My aim in this section is to find the biaxial strain in the (001) plane at which VCoSi (Pnma) attains a density of 6.400 g/cm³, to within 0.008 g/cm³. The calculations were done with PBE, using VASP 6.6.1. The available data are limited to the settings -1, -0.5, 0, +0.5 and +1 %.

The first run, at −0.5 %, gives 6.384 g/cm³. It is known that stretching a crystal usually lowers its density. With the current value too low, this points me towards −1 %, where the result is 6.424 g/cm³. Since the results for −1 % and −0.5 % enclose the target of 6.400 g/cm³ and no setting lies between these two, the search cannot go further, although neither result is within the tolerance. A linear estimate puts the target at about −0.70 %. The best available setting is −0.5 %, with 6.384 g/cm³.